Mg2ZnCdTe4 (Cm): finding the biaxial strain in the (001) plane that gives a target minimum direct gap

This study searches for the biaxial strain in the (001) plane that brings the minimum direct gap of Mg2ZnCdTe4 (Cm) to 2.060 eV, to within 0.020 eV, using HSE06@PBE calculations in GPAW. The geometries of the crystals come from an earlier relaxation with r2SCAN. Only the settings -1.5, 0, +1.5 and +3 % were available for the runs.

A first calculation at -1.5 % returns 2.205 eV. The opening run sat at one end of the available settings, and the value it produced was too high. The remaining candidates all lie on one side, so 0 % comes next. Its result is 2.178 eV.

Moving on in the same direction, the next run at +1.5 % yields 2.055 eV, as the previous step was not large enough. This is within the tolerance of the target, so the search ends here.